# Which biaxial strain in the (001) plane brings SrSnO3 (I4/mcm) to the wanted strain normal to the plane?

The task is to find the biaxial strain in the (001) plane that brings the strain normal to the plane of SrSnO3 (I4/mcm) to -1.057 %, within 0.200 %. Calculations with N12 in VASP answer it. At present the workflow accepts just the settings -3, -1.5, +1.5 and +3 %.

Our first run uses -1.5 % and returns 1.050 %. The result so far is too high. Since a crystal that is stretched in a plane usually gets thinner across it, the search moves to +3 %, which gives -1.781 %. A straight line through the last two runs reaches the target at about +1.8 %. The nearest available setting is +1.5 %, and it gives -0.946 %. The value is close enough to -1.057 %, so no further runs follow.